## Selection of a crystal from crystals of space group Pm that contain nitrogen by its maximum zone-centre phonon frequency without LO shift

Among 9 crystals of space group Pm that contain nitrogen, one with a maximum zone-centre phonon frequency without LO shift of 668.1 cm⁻¹ is sought. The tolerance is 7.0 cm⁻¹. Calculations use MACE-MPA-0 in MACE 0.3.16 and cover one candidate per run. The table lists the known mean atomic mass of each candidate.

```
candidate,mean atomic mass (u)
AlGa5Sb3N3,65
Ga5In3N8,50
Si4GeSnN8,30
NbMo2CN2,54
Sn3P2N2,64
HfTiMo2N2,74
YSc4In3N8,45
Al6As4PN,42
ScAl2InN4,34
```

Guide for the search: earlier results for crystals of space group Pm that contain nitrogen. In these, the maximum zone-centre phonon frequency without LO shift is mostly lower where the mean atomic mass is higher.

1. AlGa5Sb3N3 is calculated first. It gives 658.4 cm⁻¹.
2. Since the value is too low, Sn3P2N2 follows. Its mean atomic mass of 64 u is lower. The calculation gives 666.0 cm⁻¹.

This crystal is the one sought. The search ends after two runs.